Adjustment of biaxial strain in the (001) plane to obtain a given maximum atomic spin moment in MnFeCoPd (Amm2)

For MnFeCoPd (Amm2), the biaxial strain in the (001) plane is sought at which the maximum atomic spin moment equals 3.578 μB, with a tolerance of 0.008 μB. The values are obtained from calculations with PBE in Quantum ESPRESSO 7.5. The set of permitted settings comprises -3, -1.5, 0, +1.5 and +3 % and nothing beyond these.

An initial calculation at 0 % yields 3.520 μB. The result lies below the target. Since one run alone does not show which way to go, a further calculation follows at +3 %. It yields 3.573 μB. The value falls within the accepted tolerance, which brings the search to an end after two runs.